Which of 12 films with (110) faces has an electron affinity of 5.2 eV, within 0.1 eV? To answer this, PBEsol calculations in Quantum ESPRESSO were run for one candidate at a time.

Earlier calculations had already given the band gap for every candidate. These values are shown in the table.

| candidate | crystal structure | film | band gap (eV) |
|---|---|---|---|
| SrCaPCl(110) | P4/mmm | 12.1 Å | 0.6 |
| CsF(110) | rock salt | 12.6 Å | 4.5 |
| HfSiO4(110) | F-43m | 11.6 Å | 0.9 |
| CsSrCl3(110) | Cmcm | 12.4 Å | 4.7 |
| Cs2PdF6(110) | Fm-3m | 6.3 Å | 2.3 |
| CdZnS2(110) | I-42d | 7.9 Å | 2.0 |
| ZnTe(110) | zinc blende | 6.4 Å | 1.4 |
| Sc2Al5N7(110) | – | 11 Å, Sc at the surface | 1.6 |
| PdPtS2(110) | Pmm2 | 12.1 Å | 0.3 |
| Sn2IF3(110) | Cmcm | 8.1 Å | 2.7 |
| Ba3Ca2S5(110) | – | 11 Å, Ca at the surface | 1.4 |
| GeSn(110) | zinc blende | 10.8 Å, H-capped | 0.5 |

The search drew on earlier results for films with (110) faces, in which a larger band gap mostly coincided with a smaller electron affinity. The first candidate was CsF(110), with a calculated electron affinity of 0.7 eV. Below target, so the search moved to a smaller band gap: PdPtS2(110) (0.3 eV) gave 5.2 eV. This crystal met the target, so the search stopped here.